## Searching among point defects in crystals that contain oxygen for a chosen defect formation energy

Here, 8 point defects in crystals that contain oxygen are candidates for a defect formation energy of 4.550 eV, with a tolerance of 0.300 eV. Their defect formation energies are calculated singly with PBE, run in Quantum ESPRESSO, until one fits.

The following table gives the outward shift of the neighbours for every candidate, taken from earlier calculations.

| candidate | crystal structure | defect | mean outward shift of neighbours (Å) |
|---|---|---|---|
| ZnBeO2 | P3m1 | Zn vacancy, cell of 35 atoms | 0.0 |
| ZrHf3O8 | P2/m | O vacancy (site 4 of 4), cell of 23 atoms | 0.0 |
| BaSnO3 | Cmmm | O vacancy (site 2 of 2), −1.2% biaxial strain in the (110) plane, cell of 29 atoms | -0.1 |
| ZrTi2Pb3O9 | Pmm2 | Ti vacancy, cell of 29 atoms | 0.3 |
| Mn3Zn2O8 | P6_3mc | O vacancy (next to 3 Mn), cell of 25 atoms | 0.0 |
| KLaTi2O6 | Amm2 | O vacancy (site 2 of 4), cell of 29 atoms | 0.0 |
| Li16Nb2N8O | R-3 | Li vacancy (next to 6 Li and 4 N), cell of 26 atoms | -0.1 |
| La3Al2GaO9 | P-3m1 | La vacancy (site 1 of 2), cell of 44 atoms | 0.1 |

Among point defects in crystals that contain oxygen, previous calculations indicate that a larger outward shift of the neighbours usually goes with a higher defect formation energy. This trend informs which candidate to examine next.

The first candidate is the La vacancy in La3Al2GaO9, whose defect formation energy comes out as 11.407 eV. The result exceeds the target, and the search turns to a smaller outward shift of the neighbours. The choice is the Li vacancy in Li16Nb2N8O, at -0.1 Å, which yields 2.702 eV. Since the value is too low, the next candidate should have a larger outward shift of the neighbours. The Zn vacancy in ZnBeO2, with 0.0 Å, gives 4.726 eV. The result identifies this crystal as the one sought, which concludes the search.